**The strain along a shortest lattice vector under uniaxial stress at which W2SeS3 (single layer) attains a chosen band gap**

Here the question is at which strain along a shortest lattice vector under uniaxial stress the band gap of W2SeS3 (single layer) comes to 1.70 eV (within 0.02 eV). Calculations with PBE in VASP 6.6.1 provide the answer. Runs are available at 0, +1, +2 and +4 % and at no other settings.

The first run, at 0 %, gives 1.73 eV. Because the first run was already at a limit of the range and came out too high, the remaining choices all fall on one side. +2 % was next in line and produced 1.62 eV.

From a straight line through the last pair of results, the target should be reached near +0.5 %. The nearest setting available to us is +1 %, and it yields 1.69 eV. This is within the tolerance of the target value, so the search ends here after three runs.

All of the runs described above are summarised in the following table, in chronological order.

| strain (%) | band gap (eV) |
|---|---|
| 0 | 1.73 |
| 2 | 1.62 |
| 1 | 1.69 |